Selection from crystals that contain molybdenum by Debye temperature

Which of 11 crystals that contain molybdenum has a Debye temperature of 857.1 K, within 20.0 K, is examined here with PET-OMat-S in UPET, the Debye temperature being calculated for one candidate at a time. Values of the volume per atom are available from earlier calculations for all candidates and are collected in the table below.

| candidate | volume per atom (Å³) |
|---|---|
| VMoN2 (P312) | 9.422 |
| Hf2MoCN2 (Imm2) | 11.432 |
| WMo (CsCl type) | 15.976 |
| Zr2MnMoB8 (Pmmm) | 9.267 |
| TaAlMoC (P6_3mc) | 14.053 |
| ZrCr2MoN4 (P3m1) | 9.952 |
| CrMoSi2 (P2_1) | 13.399 |
| TiMoSi2 (Pmn2_1) | 14.516 |
| Nb2CrMo3 (R-3m) | 16.461 |
| CoMoSi2 (P4/mmm) | 12.530 |
| RuMoSi (P-62m) | 14.149 |

Among crystals that contain molybdenum, a larger volume per atom has been found in earlier results to go mostly with a lower Debye temperature, and the selection was guided accordingly.

The first crystal examined is TiMoSi2, and its Debye temperature is 547.0 K. The result lies below the target. Accordingly, ZrCr2MoN4, whose volume per atom of 9.952 Å³ is smaller, is calculated next and gives 701.9 K. To raise the result, a crystal with a smaller volume per atom is selected: Zr2MnMoB8 (9.267 Å³). Its calculation yields 860.9 K. This crystal meets the target within the tolerance and is thus the one being looked for.